Lattice parameter a of AlGaTe2 (single layer) as a function of share of Ga replaced by In

We look for the share of Ga replaced by In at which AlGaTe2 (single layer) has a lattice parameter a of 4.1013 Å, within 0.0080 Å. The runs use PET-OMat-S+D3(BJ) in UPET. Runs can be carried out at 0, 33.3, 66.7 and 100 % and at no other setting.

The search begins at 66.7 %, where the value is 4.1636 Å.

Too high, direction unknown. Second run at 0 %: 4.0849 Å.

Target bracketed by 0 % and 66.7 %. Next run at 33.3 %: 4.1252 Å.

Result: no setting is within the tolerance. The target 4.1013 Å is bracketed by the neighbours 0 % and 33.3 %, but both miss it. Closest: 0 %, with 4.0849 Å. Linear estimate for the target: about 14 %.